Step by step: screening crystals that contain selenium for their band gap

Which of 12 crystals that contain selenium has a band gap of 2.51 eV, within 0.08 eV? We calculate the band gap with PBE0@PBE in GPAW, one candidate at a time. Before these calculations, the crystal structures had been relaxed with a different method, PBE. Each candidate's mean atomic mass is known in advance and appears in the table.

<table>
<tr><th>candidate</th><th>structure</th><th>mean atomic mass (u)</th></tr>
<tr><td>Zn4TeSe3</td><td>P-43m</td><td>78.3</td></tr>
<tr><td>BaMgTeSe</td><td>R3m</td><td>92.1</td></tr>
<tr><td>Mg2Cd3Te4Se</td><td>Cm</td><td>97.5</td></tr>
<tr><td>MgCdSeS</td><td>Pmm2</td><td>61.9</td></tr>
<tr><td>GeSn2Te2Se</td><td>P3m1</td><td>107.4</td></tr>
<tr><td>Zn2SeS</td><td>R3m</td><td>60.4</td></tr>
<tr><td>CdPb2Se3</td><td>P-3m1</td><td>127.3</td></tr>
<tr><td>SnPbTeSe</td><td>R3m</td><td>133.1</td></tr>
<tr><td>ZnCd3Te2Se2</td><td>Cmm2</td><td>102.0</td></tr>
<tr><td>Rb2Se</td><td>antifluorite</td><td>83.3</td></tr>
<tr><td>Cd2TeSe</td><td>P-4m2</td><td>107.8</td></tr>
<tr><td>HfSnSe4</td><td>I-4</td><td>102.2</td></tr>
</table>

Earlier results for crystals that contain selenium show that those with a higher mean atomic mass mostly have a smaller band gap. We can use this to guide our choice.

To begin, we take Rb2Se, which gives 3.32 eV.

To bring the value down toward the target, we try Cd2TeSe, with a higher mean atomic mass of 107.8 u. The result is 1.83 eV.

If the mean atomic mass and the result were linked by a straight line, the target would sit at about 96.6 u. We choose Mg2Cd3Te4Se, whose mean atomic mass of 97.5 u is closest, and get 2.49 eV.

This crystal matches the target closely enough, and the search is complete.